This entry seeks a crystal with a formation energy of -0.518 eV/atom, within 0.040 eV/atom, among 10 crystals that contain aluminium. Each candidate is calculated in turn with PBEsol, using the unnamed code. Values of the mean nearest-neighbour distance from earlier calculations are given for each candidate in the table below.

| candidate | structure | mean nearest-neighbour distance (Å) |
|---|---|---|
| Al2GaCd3Sb3Te3 | Cm | 2.69 |
| Al2Ga3InAs4N2 | Cm | 2.13 |
| AlIn2P3 | Imm2 | 2.42 |
| Sc4Al2GaInN8 | P2/m | 2.14 |
| Al2Ga2InAs5 | Imm2 | 2.47 |
| AlIr2W | P4/mmm | 2.63 |
| Al5W | P6_322 | 2.74 |
| ScAlGa4In2O12 | P1 | 1.92 |
| Hf3Al2MoN2 | P3m1 | 2.34 |
| Ti2AlRu | P4/mmm | 2.66 |

For crystals that contain aluminium, earlier calculations indicate that the formation energy is mostly higher where the mean nearest-neighbour distance is larger. The selection of candidates follows this trend.

1. For Al5W, the first candidate, the formation energy comes out at -0.159 eV/atom.
2. With the result above the target, AlIr2W follows, having a mean nearest-neighbour distance of 2.63 Å, which is smaller. Its result is -0.613 eV/atom.
3. A linear estimate from the last two results places the target near a mean nearest-neighbour distance of 2.65 Å. The closest remaining candidate is Ti2AlRu, at 2.66 Å, which yields -0.504 eV/atom.

That result is within the tolerance, and this crystal is therefore the one sought.